**Finding a crystal with a target shear modulus among crystals that contain titanium**

This search targets a shear modulus of 113.5 GPa (within 4.0 GPa) among 10 crystals that contain titanium. I calculate candidates one by one with SevenNet-0 in SevenNet 0.13.0.

I start from the formation energy values of the candidates, known from earlier calculations and collected in the following table.

```
candidate	formation energy (eV/atom)
HfTi4N4 (I4/m)	-1.663
Ti3Pb2S2 (R-3m)	-0.666
TiTaNbC3 (P-3m1)	-0.724
Ti5Cr2N7 (C2/m)	-1.384
HfTi2CN2 (Imm2)	-1.540
Ti3Co2PdGe3 (Amm2)	-0.678
TiCrCo2Sb2 (R3m)	-0.323
TiMoSi2Ge2 (F222)	-0.426
HfTiPb2O6 (Fm-3m)	-2.451
TiSi2SnO8 (Pm)	-2.414
```

I guide the selection by a trend seen in earlier results for crystals that contain titanium: a higher formation energy mostly comes with a lower shear modulus.

TiSi2SnO8 is calculated first and gives 121.7 GPa.

The result exceeds the target. I therefore choose HfTi4N4, whose formation energy is higher at −1.663 eV/atom, and obtain 114.7 GPa.

This crystal is the one sought, as its value is close enough to 113.5 GPa to meet the tolerance.